Our target is an effective hole mass of 0.248 mₑ, with a tolerance of 0.060 mₑ. The candidates are 12 crystals of four elements. We compute their effective hole masses one by one with PBE in VASP. We already know the band gap for every candidate from earlier calculations. They are collected in the following table.

| candidate | band gap (eV) |
|---|---|
| Al4GaAs2P3 (Imm2) | 1.444 |
| ScZn3InO6 (R3m) | 1.279 |
| Y3ZnTlAs4 (P-43m) | 1.017 |
| HfSn2Pb3O9 (P4/mmm) | 1.655 |
| Al2InAsP2 (P3m1) | 0.822 |
| LaScAl2O6 (Imm2) | 3.698 |
| Ba4HCl4F3 (I-42m) | 4.340 |
| Ca2Hf3PbO9 (P4/mmm) | 2.846 |
| Na2Bi2SeS3 (Imm2) | 0.797 |
| Ga2InBN4 (Pm) | 1.216 |
| Sr2CaHf2O7 (I4mm) | 3.601 |
| Pt2Sn2SeS7 (Cm) | 0.738 |

Earlier results give us a guide for crystals of four elements. The band gap and the effective hole mass mostly rise together in them. So a larger band gap points to a larger effective hole mass.

1. We start with Ga2InBN4. The calculation gives 0.390 mₑ.
2. This is too high. So we choose a crystal with a smaller band gap: Al2InAsP2, with 0.822 eV. It gives 0.219 mₑ.

The result agrees with the target 0.248 mₑ within the tolerance. The search ends with this crystal after two runs.